The aim is to find the pressure at which MgCd2S3 (P6_3mc) has a band gap of 1.61 eV, to within 0.01 eV. I use LDA in CP2K 2026.2. Runs are available at 0, 1.5, 3, 4.5 and 6 GPa and at no other settings.

Run one, at 0 GPa: 1.40 eV. My first run used the setting at one end of the range, and its result came out too low. That leaves only settings on one side, so I ran 1.5 GPa next, which gives 1.46 eV. The value moved the right way but stopped short, so I try 4.5 GPa, further along. It gives 1.56 eV. From a straight line through the last two points, the target lies at roughly 6.0 GPa. I use 6 GPa and get 1.61 eV. This meets the target within the tolerance, which ends the search after four runs.